Log: screening crystals that contain cobalt by Debye temperature

Question for this entry: which of the 10 crystals that contain cobalt reaches a Debye temperature of 306.7 K (within 10.0 K)? Each candidate gets its own PBEsol calculation in the unnamed plane-wave code.

I collected the volume per atom of the candidates from earlier calculations:

| candidate | volume per atom (Å³) |
|---|---|
| Ti2Co3Pt3 (R-3m) | 13.2 |
| Co2AgW (P4/mmm) | 12.8 |
| ZrTiCo2Bi2 (P-4m2) | 18.5 |
| Ti6CoNi2W3 (Cmmm) | 14.3 |
| Al4Co3Ni2Ru3 (P2/m) | 11.9 |
| LiCoIrSi (F-43m) | 11.0 |
| MnCoRuSi (F-43m) | 11.7 |
| Al4Co2CuRu (I4/mmm) | 12.1 |
| NbV5CoRh (Pmm2) | 13.3 |
| MnCo3 (Cu3Au type) | 10.2 |

For crystals that contain cobalt, earlier results suggest that when the volume per atom is larger, the Debye temperature is mostly lower. That guides my next pick.

Starting with Al4Co3Ni2Ru3, I get a Debye temperature of 531.4 K.

Above target. Next candidate: ZrTiCo2Bi2, volume per atom 18.5 Å³, which is larger. It gives 312.8 K.

Good enough: this crystal meets the target, and it took two runs.